This search covers 14 crystals of space group C2/m and targets a longitudinal speed of sound of 4.4 km/s within 0.2 km/s. The longitudinal speed of sound is calculated for each candidate in turn, with r2SCAN in VASP. The table below lists the mean nearest-neighbour distance for every candidate, taken from earlier calculations.

| candidate | mean nearest-neighbour distance (Å) |
|---|---|
| Si3Ge | 2.3624 |
| GeO2 | 1.8894 |
| K4NiPdAs4 | 2.7523 |
| SiGe2 | 2.3857 |
| Cs8TeSeS2 | 3.5782 |
| Si3Sn | 2.4049 |
| Sc3GaN4 | 2.1735 |
| Sc3InN4 | 2.2228 |
| Nb2O5 | 1.8566 |
| MgV2O6 | 1.7373 |
| MgVS2 | 2.5509 |
| Sc3AlN4 | 2.1664 |
| Sr6Si2SO | 2.7237 |
| TaPt5 | 2.7441 |

Since earlier results for crystals of space group C2/m mostly pair a larger mean nearest-neighbour distance with a lower longitudinal speed of sound, we choose candidates accordingly. Starting with GeO2, we obtain a longitudinal speed of sound of 7.5 km/s. To bring the value down, the search moves to a larger mean nearest-neighbour distance and takes MgVS2 (2.5509 Å), which gives 7.0 km/s. The value is above the target. The next candidate should have a larger mean nearest-neighbour distance. K4NiPdAs4 has 2.7523 Å, and it gives 3.3 km/s. A straight line through the last two results puts the target at a mean nearest-neighbour distance of about 2.6924 Å. The closest remaining candidate is Sr6Si2SO (2.7237 Å), which gives 4.3 km/s. This crystal fits the search, and no further candidates need to be checked.